This search looks for the biaxial strain in the (001) plane that brings the density of HfTiN (Cmmm) to 9.867 g/cm³, with a tolerance of 0.030 g/cm³, using PET-MAD-S 1.6 calculations run in UPET. We were able to run the calculations at -1.5, 0, +1.5 and +3 %, and at no other settings.

The initial setting is 0 %, and it gives 9.642 g/cm³.

Because stretching a crystal usually lowers its density, a result that is too low tells us which side of the range to try next. We therefore choose −1.5 % and obtain 9.852 g/cm³.

This is within the tolerance, and the search ends with two runs in total.